### Selecting from crystals of space group I4/mmm that contain silicon by Young's modulus

Here the search runs over 10 crystals of space group I4/mmm that contain silicon, seeking a Young's modulus of 421 GPa within 10 GPa. We compute one candidate at a time, with PBEsol in the unnamed code. Earlier calculations give the following values of mean nearest-neighbour distance for the candidates.

```json
[
  {"candidate": "Co2Ni3Si10", "mean nearest-neighbour distance (Å)": 2.2923},
  {"candidate": "VCo2Si2", "mean nearest-neighbour distance (Å)": 2.2960},
  {"candidate": "TiCo2Si2", "mean nearest-neighbour distance (Å)": 2.3161},
  {"candidate": "NiIr2Si6", "mean nearest-neighbour distance (Å)": 2.3977},
  {"candidate": "ZrCu2Si2", "mean nearest-neighbour distance (Å)": 2.4143},
  {"candidate": "Sr2SiO4", "mean nearest-neighbour distance (Å)": 2.0199},
  {"candidate": "FeSiGe", "mean nearest-neighbour distance (Å)": 2.3643},
  {"candidate": "WSi2", "mean nearest-neighbour distance (Å)": 2.5942},
  {"candidate": "ThFe2Si2", "mean nearest-neighbour distance (Å)": 2.4341},
  {"candidate": "MoSi2", "mean nearest-neighbour distance (Å)": 2.5859}
]
```

For crystals of space group I4/mmm that contain silicon, previous results suggest that the Young's modulus is mostly higher where the mean nearest-neighbour distance is larger. The choice is guided by this.

We start with WSi2, whose Young's modulus comes out as 468 GPa.

That is too high, so next we take a crystal with a smaller mean nearest-neighbour distance: MoSi2, whose mean nearest-neighbour distance is 2.5859 Å. It gives 444 GPa.

The result lies above the target. We therefore move to ThFe2Si2, with a smaller mean nearest-neighbour distance of 2.4341 Å, and obtain 236 GPa.

It is worth recording where this search finishes. The bounds on the mean nearest-neighbour distance are 2.4341 Å and 2.5859 Å, fixed by the results so far and by the guiding rule, and no untried crystal falls between them. The best we managed was 444 GPa, for MoSi2, after three runs in total.